**Screening crystals of four elements for a target effective hole mass**

We searched among 11 crystals of four elements for one with an effective hole mass of 0.6 mₑ, within 0.1 mₑ, calculating the effective hole mass with PBEsol in VASP for one candidate at a time.

For each candidate, the band gap obtained in earlier calculations is given in the table below.

```
candidate    structure  band gap (eV)
LaInTeSe           R3m           0.51
Zn2SiSnAs4         I-4           0.48
Al4GaAsP4           Cm           1.35
Na2In2SeS3          Cm           1.39
Al2Ga4As5P          Cm           0.93
Li2CdSnS4        I-42m           1.86
Ba2BrClF2         P4mm           4.93
Mg2Cd4SeS5        P3m1           0.93
Zn2Pb3Se2S3         Cm           1.00
Cs2SnPbCl6        P4/m           1.32
ZnGaInTe4          I-4           0.94
```

For crystals of four elements, a larger band gap has mostly been found alongside a larger effective hole mass in earlier results, which informed the order in which candidates were examined. The initial calculation, for Cs2SnPbCl6, gives 0.2 mₑ. The value falls short of the target, and we therefore selected Li2CdSnS4, whose band gap of 1.86 eV is larger. Its calculation gives 0.6 mₑ. This crystal is therefore the one sought, and the search ended after two runs.